# Finding the right strain along [001] under uniaxial stress for a chosen mean nearest-neighbour distance in AlCo (CsCl type)

At which strain along [001] under uniaxial stress does the mean nearest-neighbour distance of AlCo (CsCl type) reach 2.4225 Å, within 0.0007 Å? Calculations with EAM in LAMMPS 22 Jul 2025 can answer this. Runs were possible at a fixed set of settings only. These were -2, -1, 0, +1 and +2 %.

At +1 %, the calculation gives 2.4254 Å. The current value is too high. Here the physics helps, since stretching a crystal usually moves its atoms apart. The next setting is therefore 0 %. It gives 2.4221 Å. This is close enough. At 0 %, the value is 2.4221 Å. The search took two runs.